At which thickness of a film with (100) faces does the density of states near the Fermi level of NbAl3 (I4/mmm) reach 0.87 states/eV per atom, within 0.02 states/eV per atom? We answer this with r2SCAN calculations in VASP 6.6.1. Only the settings 3.8, 5.7, 7.6 and 9.6 Å are available for runs.

Starting at 7.6 Å gives 0.55 states/eV per atom. The result falls short of the target. A second run at 9.6 Å is needed to see the trend, and it yields 0.41 states/eV per atom. The result moved away from the target, so we switch to 5.7 Å on the other side and get 0.57 states/eV per atom. The direction was right, the step too short. Going further to 3.8 Å gives 0.86 states/eV per atom. The value is close enough to the target, so the search ends after four runs.

The table below lists all runs described above, in the order in which they were made.

| thickness (Å) | DOS within 0.2 eV of the Fermi level (states/eV per atom) |
|---|---|
| 7.6 | 0.55 |
| 9.6 | 0.41 |
| 5.7 | 0.57 |
| 3.8 | 0.86 |